The question is which biaxial strain in its plane gives PbO (single layer) a mean nearest-neighbour distance of 2.354 Å, to within 0.001 Å, and it is answered by MACE-MPA-0 calculations in MACE. Calculations are available only at -0.5, 0, +0.5 and +1 %, so the answer has to be chosen from among these settings.

Starting at 0 %, the result is 2.358 Å. We know that stretching a crystal usually moves its atoms apart. With the value so far too high, this tells us to continue with -0.5 %, and that run yields 2.353 Å. This meets the target of 2.354 Å within the tolerance, which ends the search.